# Films with (10-10) faces: looking for a chosen surface energy

The aim is to find, among 16 films with (10-10) faces, one whose surface energy is 2.156 J/m² to within 0.080 J/m². Each candidate is calculated in turn with MACE-MPA-0+D3(BJ), using MACE 0.3.16. From earlier calculations, the mean nearest-neighbour distance is already known for every candidate:

\begin{tabular}{lrrr}
\hline
candidate & crystal structure & film & mean nearest-neighbour distance (Å) \\
\hline
YAuO2(10-10) & P6\_3/mmc & 12.2 Å & 2.084 \\
GeS2(10-10) & P3\_221 & 11.5 Å & 2.228 \\
InCuO2(10-10) & R-3m & 5.7 Å & 1.891 \\
ScAl2Ga3N6(10-10) & P31m & 14.5 Å & 1.897 \\
ScInO3(10-10) & P6\_3/mmc & 12.0 Å & 2.075 \\
Cs2ScCoBr6(10-10) & P-3m1 & 19.7 Å & 2.856 \\
AlIn5N6(10-10) & P31m & 15.6 Å & 2.043 \\
InP(10-10) & wurtzite & 3.6 Å & 2.513 \\
MgS(10-10) & P6\_3mc & 7.0 Å & 2.388 \\
Mg5ZnO6(10-10) & P31m & 9.9 Å & 1.945 \\
MgZnO2(10-10) & R-3m & 3.5 Å & 1.998 \\
Sn3N4(10-10) & P6\_3/m & 7.6 Å & 2.030 \\
CdO(10-10) & wurtzite & 12.6 Å & 2.171 \\
CdTe(10-10) & wurtzite & 8.1 Å & 2.790 \\
AlN(10-10) & wurtzite & 16.2 Å & 1.862 \\
Zn2CdSe3(10-10) & P6\_3mc & 10.6 Å & 2.469 \\
\hline
\end{tabular}

Earlier results for films with (10-10) faces show that those with a larger mean nearest-neighbour distance mostly have a lower surface energy, which helps choose where to look next. To start, we calculate CdO(10-10) and get 0.917 J/m². Too low a value calls for a smaller mean nearest-neighbour distance. The candidate AlN(10-10), with 1.862 Å, is calculated next and gives 2.487 J/m². A straight line through the last two results puts the target at a mean nearest-neighbour distance of about 1.927 Å. Of the candidates left, Mg5ZnO6(10-10) comes nearest (1.945 Å), and it gives 1.697 J/m². The linear estimate from the last two results is a mean nearest-neighbour distance of about 1.897 Å. We take ScAl2Ga3N6(10-10), at 1.897 Å the nearest one left, and get 2.206 J/m². That fits the target of 2.156 J/m², so this crystal is the answer.